**Finding the right biaxial strain in the (0001) plane for a chosen minimum direct gap in Si3Ge (P3m1)**

We want the biaxial strain in the (0001) plane at which Si3Ge (P3m1) has a minimum direct gap of 0.85 eV, to within 0.02 eV, and we find it with AM05 calculations in VASP. Only -1.6, -0.8, 0, +0.8 and +1.6 % are available as settings for the runs.

A first calculation at 0 % yields 0.63 eV.

That is too low, and a single run does not show which way to go, so the next run is at -1.6 %. It gives 0.86 eV. This is close enough to the target of 0.85 eV, and the search stops.